Calculations with PBE, performed in VASP, are used to locate the thickness of a film with (010) faces at which WMo2 (Fmmm) has a density of states near the Fermi level of 1.045 states/eV per atom, within 0.010 states/eV per atom. Calculations are available only at the following settings: 4.5, 6.7, 9 and 11.2 Å.

The search begins at 6.7 Å, where the result is 0.938 states/eV per atom. This is too low, and a single run does not show which way to go, so a second run is made at 4.5 Å. It gives 1.038 states/eV per atom. This meets the target within the tolerance, and two runs were needed in all.